## Screening crystals that contain phosphorus by density

Using PBEsol+D3(BJ) in SIESTA 5.4.2, we calculate the density of 9 crystals that contain phosphorus one at a time until one comes to 5.878 g/cm³, within 0.050 g/cm³. The mean atomic mass of each candidate is already known and is listed below.

```
candidate	structure	mean atomic mass (u)
ZnGeP2	I-42d	50.0
In4BiSbP2	Pmm2	106.5
Ga2AsP	P-4m2	61.3
GaIn3P4	R3m	67.3
Ga7Sb4P3	Imm2	76.3
AlIn4SbAs5P	Cm	84.5
AlGaIn4As5P	Cm	80.1
Ca3AsPO8	R3m	27.2
SrCa2P2O8	R-3m	27.5
```

Earlier results for crystals that contain phosphorus show that those with a higher mean atomic mass mostly have a higher density, and we use this to guide the choice. SrCa2P2O8 goes first, with a density of 4.030 g/cm³. The value is too low. In4BiSbP2 has a higher mean atomic mass, namely 106.5 u, so it comes next, giving 5.894 g/cm³. Its value matches the target of 5.878 g/cm³ within the tolerance, so this is the crystal the search was meant to find.